## Dependence of the band gap of LaHfNO2 (I2_12_12_1) on strain along [100] under uniaxial stress

We determine the strain along [100] under uniaxial stress at which the band gap of LaHfNO2 (I2_12_12_1) reaches 3.753 eV, within 0.009 eV, using HSE06@PBE calculations in GPAW. The geometries entering these calculations had been relaxed with r2SCAN. Calculations are available only at -1, -0.5, 0, +0.5 and +1 %.

At 0 %, the first calculation yields 3.664 eV. This is below the target, and a single run does not show which way to move, so a second run is made at -0.5 %. It gives 3.708 eV.

The linear estimate from the last two runs places the target near -1.01 %. We run at -1 %, the closest available setting, and obtain 3.747 eV. The target of 3.753 eV is thus met within the tolerance, and the search stops here.